At which share of In replaced by Al does GaIn3P4 (Pm) reach a longitudinal speed of sound of 6.213 km/s, within 0.100 km/s? We answer that by running PET-MAD-S 1.6 calculations in UPET. The runs are limited to 0, 33.3, 66.7 and 100 %, with nothing in between.

First try: 33.3 %, which gives 5.503 km/s. The value is below the target, but one run doesn't tell us which way to move. At 100 % we get 7.246 km/s. From a straight line through the last two runs, the target should be around 60 %. We run at 66.7 %, the nearest available setting, and get 6.181 km/s. This result meets the target within the tolerance, and with three runs made, we're finished.